### In search of the right biaxial strain in the (001) plane: the in-plane stress of CoPdSi2 (P2_1)

My question here is simple: what biaxial strain in the (001) plane brings the in-plane stress of CoPdSi2 (P2_1) to 1.517 GPa, give or take 0.300 GPa? To find out, I ran PBE calculations in VASP. I could only run the calculations at -1.6, -0.8, +0.8 and +1.6 %, so the answer has to come from those settings.

I started at +1.6 % and got 2.937 GPa. So far the value was too high. It is well established that more stretching needs more tensile stress, so the next setting to try was +0.8 %, and it gave 1.508 GPa. Since this is within the tolerance, there was no need for another run.